Target formation energy among crystals that contain magnesium

Which of 14 crystals that contain magnesium has a formation energy of -1.44 eV/atom, within 0.09 eV/atom? Candidates are calculated one at a time with PBE in CP2K 2026.2.

Each candidate's volume per atom, as obtained in earlier calculations, is given here.

```
candidate	structure	volume per atom (Å³)
MgZnGe2O6	R3	10.4
MgSc	CsCl type	23.6
MgHfAs2	I-42d	28.2
MgZnCd2Se4	I-4	27.7
MgAu3	Cmmm	17.6
MgZn8SnO10	P-4	13.1
MgCuF3	P2/m	13.7
MgZnSi2O6	R3	9.3
MgZnSiSnO6	R3	10.8
MgSnC2N4	C2/m	14.0
MgPbSe2	R-3m	25.7
Li2MgGe2Sn	R3m	22.2
MgGe2O5	Cmcm	11.3
BaSr2MgSn2O8	P-3m1	16.2
```

For crystals that contain magnesium, the formation energy is mostly higher where the volume per atom is larger, according to earlier results. The next candidate is chosen on this basis.

Run 1: MgPbSe2, giving -0.85 eV/atom.

Too high. A candidate with a smaller volume per atom is next, Li2MgGe2Sn (22.2 Å³), which gives -0.19 eV/atom.

Against the rule of thumb, Li2MgGe2Sn moved the result away from the target. Volume per atom alone does not decide, and the search goes on. To lower the result, MgZn8SnO10 is tried, with a smaller volume per atom of 13.1 Å³. It gives -1.44 eV/atom.

This crystal is the match, found after three runs.